In this section, 14 films that contain sulfur were searched for one with an ionisation energy of 6.24 eV to within 0.10 eV. The runs were made one after another with HSE06 in VASP. The calculations started from structures that had already been relaxed with PBEsol.

Earlier calculations had already given the band gap for every candidate. These values are collected below.

| candidate | crystal structure | film | band gap (eV) |
|---|---|---|---|
| Ge2SnS3(11-20) | P3m1 | 5.8 Å | 0.804 |
| Zn3Hg2SeS4(010) | Imm2 | 7.9 Å | 1.904 |
| BaS(110) | rock salt | 6.7 Å | 2.019 |
| SnS(010) | Pnma | 8.1 Å | 1.686 |
| PbS(110) | rock salt | 14.6 Å | 0.436 |
| Mg2SeS(010) | Pmmn | 16.0 Å | 2.863 |
| CuBS2(110) | I-42d | 7.0 Å | 2.563 |
| Zn2SeS(110) | – | 8 Å, S at the surface | 3.074 |
| Ca6Zn4S5F10(11-20) | – | 10 Å, Zn at the surface | 3.817 |
| ZrHfS4(010) | P2_1/m | 7.5 Å | 1.937 |
| MgHg2Te2S(100) | Imm2 | 8.9 Å | 1.378 |
| Ra4Ba6Sr5S15(100) | – | 11 Å, Ra at the surface | 2.628 |
| CdPb3S4(11-20) | R-3m | 6.1 Å | 0.884 |
| ZnBe3Se2S2(11-20) | R3m | 5.4 Å | 2.850 |

In choosing among the candidates, use was made of earlier results for films that contain sulfur: those with a larger band gap had mostly shown a higher ionisation energy. The first candidate was ZnBe3Se2S2(11-20), whose ionisation energy came out at 6.69 eV. As the value was above the target, CuBS2(110) was calculated next, having a smaller band gap, 2.563 eV. It gave 6.19 eV. The crystal examined last was accordingly the one being looked for.